The task is to find the pressure at which AlInCu2O4 (P2/m) has a mean nearest-neighbour distance of 1.8988 Å, to within 0.0008 Å. The calculations use MACE-MPA-0 in MACE 0.3.16. Only 0, 1.5, 3 and 4.5 GPa can be chosen as settings for a run.

Our first calculation is at 0 GPa. It gives 1.9096 Å.

The current value is too high, and since pressure usually brings the atoms closer together, we choose 3 GPa for the next run. It yields 1.8988 Å.

With this, we are within the tolerance of the target, and no further runs are needed.